### Determination of the biaxial strain in the (001) plane that yields a prescribed density in In2IBr (Cm)

Calculations with LDA in SIESTA are used to find the biaxial strain in the (001) plane for which In2IBr (Cm) attains a density of 5.836 g/cm³, to within 0.010 g/cm³. The settings considered here are restricted to -2, -1, 0, +1 and +2 %.

The search is begun at 0 %, where 5.753 g/cm³ is found. It is known that stretching a crystal usually lowers its density. With the current value too low, the calculation was therefore repeated at −1 %, which yielded 5.806 g/cm³.

A straight line through the last two runs reaches the target at about −1.6 %. The nearest available setting, −2 %, gives 5.857 g/cm³. The results for −2 % and −1 % lie on either side of 5.836 g/cm³, and no other settings are available between them. Since both miss the tolerance, the search is concluded without success. The closer result, 5.857 g/cm³, belongs to −2 %, and a linear estimate places the target near −1.6 %.